### Target electron affinity in films with (100) faces

Target: an electron affinity of 4.2 eV, within 0.1 eV. Candidates: 15 films with (100) faces. Method: PBEsol in CP2K, one candidate at a time. Structure relaxation was done with r2SCAN prior to the calculations listed here. Earlier calculations give the band gap of every candidate. The values are listed below.

```
candidate       crystal structure    film  band gap (eV)
GaInAs2(100)               Pmn2_1   8.3 Å           1.22
Sr2ZrTiO6(100)               I4/m   5.6 Å           3.57
Sr2TaGaO6(100)               I4/m  11.1 Å           3.25
KLaTiO4(100)               P4/nmm   5.7 Å           2.35
Si2GeSnC2(100)              I-4m2   3.5 Å           0.43
Li2CN2(100)                I4/mmm   5.5 Å           3.47
SrCaSb(100)                I4/mmm   4.8 Å           0.34
Au4IN(100)                  I-4m2   7.2 Å           0.66
Al4GaSb5(100)                Imm2   8.7 Å           0.69
Sr2MgWO6(100)                I4/m  11.0 Å           1.91
BaCdSbF(100)               P4/nmm   4.6 Å           0.67
Al2InSb3(100)               I-4m2  11.1 Å           0.46
In2O3(100)                   C2/m  11.6 Å           0.67
BaCdAsF(100)               P4/nmm   8.8 Å           0.90
BaClF(100)                 P4/nmm   6.5 Å           4.62
```

In earlier results for films with (100) faces, the band gap and the electron affinity mostly move in opposite directions. A larger band gap points to a smaller electron affinity. This guides the search.

Candidate 1 is Sr2TaGaO6(100), with a result of 2.6 eV. This falls short. The next candidate, GaInAs2(100), has a smaller band gap of 1.22 eV. Its result is 3.9 eV. The last two results give a linear estimate: a band gap of about 0.75 eV. Of the candidates left, Al4GaSb5(100) is closest, at 0.69 eV. It gives 4.2 eV. This crystal meets the target of 4.2 eV. The search ends here.